This entry follows a search through 12 crystals that contain osmium for a formation energy of -0.50 eV/atom, within 0.04 eV/atom. Each candidate is calculated in turn with PBEsol, using VASP. The mean atomic mass is already known for every candidate and is listed below.

```
candidate           mean atomic mass (u)
OsTe2 (Pa-3)                         148
OsAsP (P2_12_12)                      99
OsSe2 (Pa-3)                         116
OsS2 (Pa-3)                           85
OsSbS (P2_1/c)                       115
Ta4Fe2IrOs (R-3m)                    152
Li2IrOsO6 (R3)                        49
Na2OsBr3Cl3 (Fmm2)                    65
Li2NbOsS6 (R-3)                       49
Mg2OsH6 (Fm-3m)                       27
Co2Os (C2/c)                         103
K2OsBr3Cl3 (Fmm2)                     68
```

For crystals that contain osmium, earlier results point to a rule: a higher mean atomic mass usually means a higher formation energy. That guides the choice of candidates.

A first calculation for Ta4Fe2IrOs gives a formation energy of -0.25 eV/atom. Since that is too high, we pick OsSe2, whose mean atomic mass is lower at 116 u. Its result is -0.25 eV/atom. Too high. We move to a lower mean atomic mass and try OsAsP (99 u), which gives -0.38 eV/atom. From the last two results, a straight line suggests a mean atomic mass of roughly 83 u. We try OsS2 (85 u), the nearest remaining, and get -0.51 eV/atom. That matches the target of -0.50 eV/atom, so the search ends here.